Search for the pressure that gives TiSiC2 (Cm) the wanted lattice parameter a

For TiSiC2 (Cm), the pressure was sought at which the calculated lattice parameter a equals 36.8696 Å within 0.0200 Å. All runs used PBE in the unnamed plane-wave code. Only the settings 0, 2, 4 and 6 GPa were accessible in the calculations.

The first run, at 4 GPa, gives 36.5908 Å.

It is known that pressure usually shortens the lattice parameters. With the current value too low, 0 GPa is chosen next and yields 36.8620 Å.

This lies within the tolerance, so the search ends here.